## Matching a required Young's modulus among crystals of space group Pm

The search covers 9 crystals of space group Pm for a Young's modulus of 110.31 GPa ± 7.00 GPa. Each candidate is calculated separately with PET-OMat-S in UPET 0.3.1.

The candidates and their volumes per atom, from earlier calculations:

<table>
<tr><th>candidate</th><th>volume per atom (Å³)</th></tr>
<tr><td>CoNi2PdPt</td><td>12.9</td></tr>
<tr><td>Ti3MoSi3Ge</td><td>15.1</td></tr>
<tr><td>AlGa5Sb6</td><td>30.1</td></tr>
<tr><td>BaZn4Pb7S12</td><td>25.0</td></tr>
<tr><td>InCuAg4Sn2</td><td>20.0</td></tr>
<tr><td>ZrSi2GeSn2N8</td><td>14.1</td></tr>
<tr><td>Pb8TeSe3S4</td><td>29.1</td></tr>
<tr><td>HfV2WSi4</td><td>14.6</td></tr>
<tr><td>Al2Ni4BiSb</td><td>15.3</td></tr>
</table>

For crystals of space group Pm, earlier results link a larger volume per atom to a lower Young's modulus in most cases. This trend guides which candidate comes next. BaZn4Pb7S12 is calculated first and gives 45.31 GPa. The value is too low. InCuAg4Sn2, whose volume per atom is smaller at 20.0 Å³, gives 35.81 GPa. For InCuAg4Sn2, the result departs from the target despite its volume per atom. The search goes on. To raise the value, CoNi2PdPt (volume per atom 12.9 Å³, so smaller) is tried: 222.33 GPa. The last two results, joined by a straight line, point to a volume per atom of about 17.2 Å³. Next is Al2Ni4BiSb (15.3 Å³): 107.48 GPa. That meets the target within the tolerance. This crystal is the one sought, and the search ends here.